Which biaxial strain in the (001) plane brings the Fermi velocity of NbVCN (P4/mmm) to 5.01 ×10⁵ m/s, within 0.04 ×10⁵ m/s? PBEsol calculations in FLEUR are made at several settings to find out. Runs are available only at -2.4, -1.2, 0, +1.2 and +2.4 %.

The run at -2.4 % comes first and gives 5.74 ×10⁵ m/s. The starting setting lay at the limit of the range, and its value exceeded the target. All remaining candidates lay on one side of it. -1.2 % was tried next and gave 5.51 ×10⁵ m/s.

A straight line through the last two runs reaches the target at about +1.4 %. The nearest available setting, +1.2 %, gives 5.13 ×10⁵ m/s. A linear estimate from the last two results puts the target near +2.0 %. The closest setting is +2.4 %, which gives 5.04 ×10⁵ m/s. This lies within the tolerance of the target, so the search ends.